A density of 11.85 g/cm³, to within 0.10 g/cm³, is sought among 12 crystals of space group Pm-3m that contain oxygen. One candidate at a time is calculated with LDA in GPAW.

Each candidate is listed with its mean atomic mass, which is known beforehand.

| candidate | mean atomic mass (u) |
|---|---|
| Mg3CdO4 | 31 |
| Mg3SiO | 23 |
| CaZn3O4 | 38 |
| Ti4O | 41 |
| Ca3ZnO4 | 31 |
| MgZn3O4 | 36 |
| Lu4O | 143 |
| Ca3PbO | 69 |
| Y4O | 74 |
| NbO | 54 |
| Ba3PbO | 127 |
| SrCd3O4 | 61 |

In earlier results for crystals of space group Pm-3m that contain oxygen, the mean atomic mass and the density mostly rise together: a higher mean atomic mass is accompanied by a higher density. The choice of candidates follows this trend.

Starting with Mg3SiO, the result is 2.74 g/cm³. As the value lies below the target, Lu4O is selected, having a higher mean atomic mass of 143 u. It gives 11.80 g/cm³. This crystal is accordingly taken as the one that was looked for, and no further crystals are examined.